The question here is at which biaxial strain in the (110) plane the volume per atom of ZrSnPb2O6 (P4mm) reaches 13.920 Å³, within 0.020 Å³. We answer it with PBEsol calculations in VASP. The set of settings that can be run is fixed to -1, -0.5, 0, +0.5 and +1 %.

Running at 0 % first, we obtain 14.084 Å³.

We know that stretching a crystal usually gives it more volume. With the current value too high, the workflow steps to -1 % and obtains 13.914 Å³.

This meets the target within the tolerance. The search took two runs in total.